For CsGeI3 (R3m), we look for the biaxial strain in the (11-20) plane that gives a minimum direct gap of 1.13 eV within 0.01 eV, using HSE06@PBE calculations in GPAW 26.7.0. Before these calculations, we relax the crystal structures with PBEsol. Runs are possible only at -1, -0.5, 0, +0.5 and +1 %, and the search therefore stays within this set.

We begin with a run at 0 %. It gives 1.05 eV. The result falls short of the target. We test -1 % to learn which way the value moves and get 0.98 eV.

From a linear estimate through the last two points, the target lies at about +1.14 %. At the nearest setting, +1 %, we find 1.13 eV. That meets the tolerance, so no further run is needed.